For SnS2 (CdI2 type), we look for the biaxial strain in the (0001) plane that gives an in-plane stress of 2.52 GPa, to within 0.30 GPa. Each run is a PBE+D3(BJ) calculation in Quantum ESPRESSO. Only the settings -2, -1, +1 and +2 % are open to calculation, and no values in between can be tried.

The search opens with a run at -1 %, which gives -1.48 GPa.

So far the value is too low. Physics gives a clear hint here: more stretching needs more tensile stress. Following that hint, we move to +1 % and obtain 1.43 GPa.

A straight line through the last two runs reaches the target at about +1.7 %. The nearest setting available is +2 %, which gives 2.71 GPa.

That is close enough to the target of 2.52 GPa, so we stop.